Which biaxial strain in the (001) plane gives GeSn3Se4 (Pm) a band gap of 0.82 eV, within 0.02 eV? We find out by calculation with HSE06@PBE in GPAW 26.7.0. The crystal structures were relaxed beforehand with r2SCAN+rVV10. Runs are available only at -1, -0.5, 0, +0.5 and +1 %.

The first run, at 0 %, gives 0.91 eV. This value is too high. One run does not show which way to go. So a second run is made at +1 %, and it gives 1.07 eV. Draw a straight line through the last two results. It meets the target near -0.56 %. We run the nearest setting, -0.5 %, and get 0.83 eV. The target was 0.82 eV. This result lies within the tolerance, so we stop after three runs.